CdS (wurtzite): solving for the thickness of a film with (10-10) faces at a wanted ionisation energy

Question: at what thickness of a film with (10-10) faces does the ionisation energy of CdS (wurtzite) reach 5.892 eV, within 0.001 eV? I answered this with PBE calculations in VASP 6.6.1. All calculations use structures relaxed previously with PBEsol. There are no runs outside 3.6, 7.2, 10.7 and 14.3 Å, so intermediate settings cannot be checked.

The initial calculation at 3.6 Å gives 5.680 eV. Result of the first run is too low, and it was taken at the outermost setting. The search therefore continues on the only side left, with 10.7 Å, giving 5.892 eV. The target was 5.892 eV, and this result is within the tolerance, which ends the search.